For SrS (rock salt), the volume per atom depends on the pressure. Runs with PBEsol in Quantum ESPRESSO are used to find where it equals 26.315 Å³, within 0.100 Å³. The settings open to calculation are 0, 1.5, 3 and 6 GPa.

The first run, at 0 GPa, gives 26.573 Å³. The current value is too high. Since pressure lowers the volume per atom, the setting should move accordingly. The next run uses 3 GPa. Its value is 25.263 Å³. The runs at 0 GPa and 3 GPa lie on either side of the target. We therefore calculate at 1.5 GPa, obtaining 25.874 Å³. The settings 0 GPa and 1.5 GPa are neighbours in the list of those available. The target of 26.315 Å³ lies between their results. Neither result falls within the tolerance. The closer of the two is 0 GPa, with 26.573 Å³. A straight line between the two results reaches the target at about 0.6 GPa.